The aim is the pressure at which ZrTiS4 (P-3m1) has a minimum optical phonon frequency of 44.6 cm⁻¹, to within 0.5 cm⁻¹. Calculations use r2SCAN+D3(BJ) in VASP. The available settings are 0, 0.5, 1, 1.5 and 2 GPa. No other setting can be run.

The first run, at 0 GPa, gives 34.5 cm⁻¹. The search began at the limit of the available settings, and the result there was too low. With only one direction left open, the next run took 0.5 GPa and returned 37.6 cm⁻¹. A linear estimate puts the target at roughly 1.63 GPa, so the next run is at 1.5 GPa, the closest setting. It gives 42.6 cm⁻¹. The last two runs, joined by a straight line, point to about 1.90 GPa. At 2 GPa, the nearest available setting, the result is 44.7 cm⁻¹. That result is within the tolerance, and the search stops after four runs.

Taken together, the runs form the sequence shown in the table below, from first to last.

```
pressure (GPa)  min. optical phonon at Γ (cm⁻¹)
0                                          34.5
0.5                                        37.6
1.5                                        42.6
2                                          44.7
```